For InSb (P3_121), the pressure is sought at which the density equals 6.05 g/cm³, with a tolerance of 0.06 g/cm³. The values are obtained from calculations with PBEsol in the unnamed plane-wave code. The set of permitted settings comprises -2, -1, 0, 0.3, 0.7, 1.5, 3, 5, 7.5 and 10 GPa and nothing beyond these.

The starting point is 7.5 GPa, which gives 7.93 g/cm³. The result so far is too high. The relation that pressure raises the density determines the side on which the search continues, and the calculation at 0.7 GPa yields 6.70 g/cm³. A linear estimate based on the last two results places the target near -2.89 GPa. The run is therefore made at -2 GPa, the closest available setting, and yields 6.07 g/cm³. The result is therefore close enough to the target of 6.05 g/cm³, and the search ends after three runs.

The table that follows lists each run in the order in which it was made.

| pressure (GPa) | density (g/cm³) |
|---|---|
| 7.5 | 7.93 |
| 0.7 | 6.70 |
| -2 | 6.07 |